The band gap of 10 crystals that contain sulfur is calculated one candidate at a time, with WC in ABINIT, until one comes within 0.1 eV of 1.9 eV. Structural relaxation preceded these calculations and was performed with r2SCAN.

The candidates and their known mean atomic mass are listed below.

| candidate | mean atomic mass (u) |
|---|---|
| CsCu3S2 (P-3m1) | 64.61 |
| Zn3Be2TeS4 (R3m) | 47.00 |
| Li3SbS3 (R-3) | 34.11 |
| Pb2SeS (Cm) | 131.36 |
| BeCu2SiSeS3 (Cm) | 42.42 |
| CaCu2SiSeS3 (Cm) | 46.30 |
| InCuSeS (Pmm2) | 72.35 |
| Hg4Se3S (P3m1) | 133.92 |
| TlCuSeS (Pmm2) | 94.74 |
| HgPbS2 (P3m1) | 117.98 |

The choice was guided by a trend found in earlier results for crystals that contain sulfur: where the mean atomic mass is higher, the band gap is mostly smaller.

The first calculation, for CsCu3S2, yields a band gap of 1.6 eV.

This result is too low, so a crystal with a lower mean atomic mass is taken next: Zn3Be2TeS4, with 47.00 u. It gives 1.3 eV.

For Zn3Be2TeS4, the value departs from the target against the expected trend. This shows that other factors besides the mean atomic mass play a part. The search continues. To raise the result, a candidate with a lower mean atomic mass is selected: Li3SbS3 (34.11 u), giving 1.9 eV.

This crystal is therefore the one sought.